# Matching a target minimum direct gap within a set of crystals that contain caesium

A search is made among 10 crystals that contain caesium for a minimum direct gap of 11.2 eV, within 0.3 eV. One candidate at a time is calculated, with GLLB-SC in GPAW. Relaxation of the structures was done earlier, with LDA, a different method. The mean atomic mass of each candidate is already known and is listed below.

```
candidate	structure	mean atomic mass (u)
Cs2ZnS2	Ibam	79
CsPbI3	cubic perovskite	144
Cs2ZrF6	P-3m1	52
Cs2GeCl6	Fm-3m	61
Cs2HfF6	P-3m1	62
Cs2Pb2Br3Cl3	Cm	103
Cs2TeCl6	Fm-3m	67
CsTlF3	Fm-3m	79
Cs2HgF4	I4/mmm	77
CsPbBr2F	P4/mmm	104
```

Previous results for crystals that contain caesium indicate that a higher mean atomic mass mostly comes with a smaller minimum direct gap. Candidates were chosen with this in mind.

The first candidate is Cs2ZnS2, with a minimum direct gap of 5.8 eV. To bring the result up, Cs2ZrF6 is calculated next, with a lower mean atomic mass of 52 u. It gives 11.3 eV. This crystal matches the target, so the search is stopped. Total: two runs.